### Target lattice parameter a for Si2Sn (Cm): search over share of Si replaced by P

The question for Si2Sn (Cm) is which share of Si replaced by P gives a lattice parameter a of 13.69 Å within 0.01 Å. Runs with PBE in VASP 6.6.1 settle it. Runs are possible only at 0, 4.17, 6.25 and 12.5 %, so the answer is limited to these settings.

A first run at 4.17 % yields 13.72 Å. This is too high, and one run does not show which way to go. A second run at 6.25 % gives 13.69 Å. With this, the target is met and the search is complete.